## Which of the films with (11-20) faces has the wanted ionisation energy

Calculations with PBE in the unnamed code are used to search 8 films with (11-20) faces. The target is an ionisation energy of 4.86 eV, with a tolerance of 0.09 eV. One candidate is calculated at a time.

The band gap of each candidate is known from earlier calculations. The values are listed below.

```
candidate           crystal structure                   film  band gap (eV)
Ga2InAs2P(11-20)                 P3m1                  8.2 Å          1.145
Mg4TeSe3(11-20)                   R3m                  4.3 Å          2.898
MgZn4S5(11-20)                    R3m                  3.9 Å          3.018
Ga2In2AsPN2(11-20)                  –  7 Å, P at the surface          0.193
Ga3SbAs2(11-20)                  P3m1                  6.3 Å          0.294
ZnCdSe2(11-20)                    R3m                  8.4 Å          1.544
BaCaGa4P4(11-20)                P-3m1                  7.9 Å          0.162
NaSnP(11-20)                   P6_3mc                  9.8 Å          0.237
```

Earlier results for films with (11-20) faces show a pattern. Those with a larger band gap mostly have a higher ionisation energy. This guides the choice of candidates. The first candidate is Mg4TeSe3(11-20). Its ionisation energy comes out as 6.14 eV. Too high. We move to a smaller band gap and select Ga2InAs2P(11-20), with 1.145 eV. There the value is 5.05 eV. This is too high. The next candidate should have a smaller band gap. We take Ga3SbAs2(11-20), with a band gap of 0.294 eV. It gives 4.87 eV. This is the crystal we were looking for.